# Search over strain along [010] under uniaxial stress for a chosen mean nearest-neighbour distance of Cu2BiSbS4 (P2_1/m)

The question here is which strain along [010] under uniaxial stress brings the mean nearest-neighbour distance of Cu2BiSbS4 (P2_1/m) to 2.3667 Å, within 0.0004 Å. I ran PBE in VASP 6.6.1 to find it. The available runs cover -2.4, -1.2, 0, +1.2 and +2.4 % and nothing in between.

The run at 0 % comes out at 2.3709 Å. With the value too high, I used what is known from physics: stretching a crystal usually moves its atoms apart. That pointed me to −1.2 %, and the run gave 2.3686 Å. By a linear estimate from the last two runs, the target lies near −2.2 %. I run the closest available setting, −2.4 %, and get 2.3664 Å. That is within the tolerance, so I ended the search here after three runs.